This section finds the pressure giving PbTe (rock salt) a lattice parameter a of 6.392 Å, within 0.004 Å, using PET-OMAD-S calculations in UPET 0.3.1. Calculations are available only at 0, 0.5, 1 and 2 GPa.

The search starts at 0 GPa, which gives 6.440 Å. Value so far: too high. Physically, pressure usually shortens the lattice parameters. The search therefore moves to 0.5 GPa, with the result 6.416 Å. From the last two points, a straight line predicts the target at about 1.00 GPa. Running at 1 GPa, the nearest available value, gives 6.394 Å. With 6.394 Å at 1 GPa, the target of 6.392 Å is met after three runs.